Question: which of 8 crystals of space group Pm has a band gap of 2.340 eV, within 0.080 eV? The band gap is calculated with LDA in SIESTA, one candidate at a time. The crystal structures were relaxed beforehand with r2SCAN. The table lists the known mean atomic mass of each candidate.

```
candidate,mean atomic mass (u)
Al2In2SbAs2P,73.3
ZrHfW2Si4,93.7
Mn2Cu4SiGeS8,45.1
ScAl3B4N8,17.6
Sc2Al3B3N8,19.7
CoNiCu4Ag2,73.4
TiNbWN3,61.1
Si7Pb,50.5
```

For crystals of space group Pm, a higher mean atomic mass has mostly gone with a smaller band gap in earlier results, and the choice follows this.

ZrHfW2Si4 is calculated first and gives 0.000 eV. Too low, so next a crystal with a lower mean atomic mass: Sc2Al3B3N8, at 19.7 u. It gives 1.971 eV. The value falls short of the target, so the choice moves to a lower mean atomic mass. ScAl3B4N8 (17.6 u) gives 2.307 eV. The search is over: this is the crystal sought. Total: three runs.